## Target volume per atom for Al2GaIn5Sb8 (Cm) through adjustment of the biaxial strain in the (001) plane

The target is a volume per atom of 26.039 Å³ for Al2GaIn5Sb8 (Cm), with a tolerance of 0.040 Å³. We vary the biaxial strain in the (001) plane and calculate each setting with PBEsol in VASP. For this question the available settings are 0, +1, +2 and +3 %. Intermediate values cannot be run.

We start at 0 % and obtain 25.210 Å³. The result so far is too low, and stretching a crystal usually gives it more volume. On that basis the search continues with +1 %, which returns 25.673 Å³. From the last two runs, a linear estimate gives about +1.8 %. At +2 %, the nearest available setting, the result is 25.775 Å³. Still short of the target, though the direction is right. A run at +3 % gives 26.058 Å³. This is within the tolerance, so the search ends here. If we interpolate between the runs, the setting for exactly 26.039 Å³ comes out at about +2.93 %.